Calculations with TM in VASP were used to find the shear strain between [0001] and [11-20] that brings the Fermi velocity of MoC (WC type) to 5.507 ×10⁵ m/s within 0.005 ×10⁵ m/s. The computed settings are restricted to 0, +1.8, +3.6 and +5.4 %.

At 0 %, the first calculation yields 5.602 ×10⁵ m/s. A value that is too high at the very end of the range leaves only the settings on one side to be tried, and the search accordingly moved to +3.6 %, where the result was 5.565 ×10⁵ m/s. The value approached the target but did not reach it. The next run, at +5.4 %, yields 5.510 ×10⁵ m/s. The result agrees with the target of 5.507 ×10⁵ m/s within the tolerance, so no further runs were made.